Strain along [001] under uniaxial stress needed for a given density in V2W3 (C2/m)

Goal: find the strain along [001] under uniaxial stress at which the density of V2W3 (C2/m) reaches 14.800 g/cm³, within 0.008 g/cm³. Calculations with PBEsol in Quantum ESPRESSO 7.5. We can compute at 0, +1.2, +2.4 and +3.6 %, and at no setting in between.

The first calculation, at 0 %, returns 14.845 g/cm³. Current result: too high. Because stretching a crystal usually lowers its density, +1.2 % is the setting to try next. The run gives 14.796 g/cm³. Close enough to the target of 14.800 g/cm³. Search finished.